Calculations with PBEsol in Quantum ESPRESSO are used to determine the pressure at which ZrNb4VN6 (P3m1) reaches a volume per atom of 10.04 Å³, allowing a deviation of 0.02 Å³. Calculations are available only at 0, 4, 8 and 12 GPa, so the answer can be given only in terms of these settings.

Starting at 0 GPa, the first run returns 10.35 Å³. The value obtained so far is too high, and since pressure lowers the volume per atom, the next run was placed at 8 GPa, which gave 10.11 Å³. The last two runs, joined by a straight line, suggest that the target lies at about 10.3 GPa. The next run therefore uses 12 GPa, the nearest setting available, and gives 10.00 Å³. The search ends without a setting that meets the tolerance. The target of 10.04 Å³ lies between the results at the neighbouring settings 8 GPa and 12 GPa, yet neither comes close enough, the nearer being 12 GPa with 10.00 Å³. A straight line between the two results would reach the target at about 10.5 GPa.